## Searching crystals of space group R3m for a target volume per atom

The search covers 16 crystals of space group R3m and seeks a volume per atom of 26.64 Å³, within 0.70 Å³, using r2SCAN in VASP 6.6.1 for one candidate after another. Below, the table shows the mean atomic mass of each candidate, available beforehand.

| candidate | mean atomic mass (u) |
|---|---|
| Li2HN | 7 |
| K2IBrO6 | 38 |
| AlSbAsP | 64 |
| HfSiGe4N8 | 44 |
| InTlSe2 | 119 |
| Li3Ag3Sn2 | 73 |
| NiCu2Ag3Sn2 | 93 |
| ZnGeAs2 | 72 |
| InAgAu | 140 |
| ZnAl3GaCdO8 | 33 |
| AlGa6Sb4N3 | 70 |
| Al2CuAg | 56 |
| HfNbCN | 74 |
| Si4Ge | 37 |
| CaZrHfPbO6 | 61 |
| InAgSe2 | 95 |

The search relies on a trend from earlier results for crystals of space group R3m: where the mean atomic mass is higher, the volume per atom is mostly larger as well.

The first candidate is Li3Ag3Sn2. Its volume per atom is 17.77 Å³. The result falls short of the target. The search moves to a higher mean atomic mass and takes InTlSe2 (119 u), which gives 27.26 Å³. The crystal therefore fits the target, which ends the search.